To find a crystal among 9 films that contain gallium with an electron affinity of 3.746 eV to within 0.040 eV, sequential PBEsol calculations were carried out in SIESTA 5.4.2. The crystal structures had been relaxed with r2SCAN before these calculations. The following table lists the candidates together with their band gap, taken from earlier calculations.

| candidate | crystal structure | film | band gap (eV) |
|---|---|---|---|
| GaIn4As5(11-20) | R3m | 6.4 Å | 0.497 |
| AlGa2N3(100) | Cmc2_1 | 14.2 Å | 2.406 |
| Ga3AlAs4(11-20) | P3m1 | 4.0 Å | 1.888 |
| GaInAsN(11-20) | P3m1 | 3.7 Å | 1.915 |
| AlGaAsP(010) | Cm | 5.9 Å | 0.386 |
| AlGa2As3(010) | Cmc2_1 | 10.4 Å | 1.265 |
| Ga2InSb3(010) | Imm2 | 20.2 Å | 0.408 |
| AlGa2As2P(010) | Cm | 7.9 Å | 1.147 |
| ScAl2GaO6(10-10) | P-3m1 | 5.4 Å | 2.292 |

For films that contain gallium, earlier results indicated that the electron affinity was mostly smaller when the band gap was larger. The choice of candidates followed this trend.

We began with AlGa2N3(100), which gave 3.494 eV. The value lay below the target, and the search moved to a smaller band gap. The candidate Ga3AlAs4(11-20), with a band gap of 1.888 eV, gave 3.637 eV. A linear estimate based on the last two results gave a band gap of about 1.493 eV. The candidate AlGa2As3(010), with 1.265 eV, was closest and resulted in 3.726 eV. The result met the target of 3.746 eV within the tolerance, and this crystal was taken as the one sought.